# Searching crystals that contain molybdenum for a wanted effective hole mass

Question: which of the 9 crystals that contain molybdenum reaches an effective hole mass of 0.931 mₑ, within 0.010 mₑ? It is answered by calculating one candidate at a time with PBEsol in GPAW. All structures come from an earlier relaxation with PBE+D3(BJ), a different method. For each candidate, earlier calculations provide the band gap:

```
candidate  structure  band gap (eV)
WMo3SeS7        P3m1           0.51
Mo2TeSe2S       P3m1           0.31
Mo2SeS3         P3m1           0.64
MoSeS          P-6m2           0.65
Mo4SeS7           Cm           0.69
WMoTe2Se2      P-6m2           0.56
WMoSe2S2          Cm           0.85
MoTeSe           R3m           0.53
MoSe2       P6_3/mmc           0.69
```

Guide for the choice: in earlier results for crystals that contain molybdenum, the effective hole mass is mostly smaller where the band gap is larger.

1. The first candidate is WMoSe2S2, with an effective hole mass of 0.778 mₑ.
2. That is too low, so a crystal with a smaller band gap comes next: Mo4SeS7, with a band gap of 0.69 eV. It gives 0.744 mₑ.
3. With Mo4SeS7, the result moved away from the target, which the rule of thumb did not predict. Band gap is not everything, and the search continues. Since the value is too low, the search moves to a smaller band gap. The choice is WMo3SeS7 (0.51 eV), which gives 0.935 mₑ.

Since this result meets the target within the tolerance, this crystal is the answer.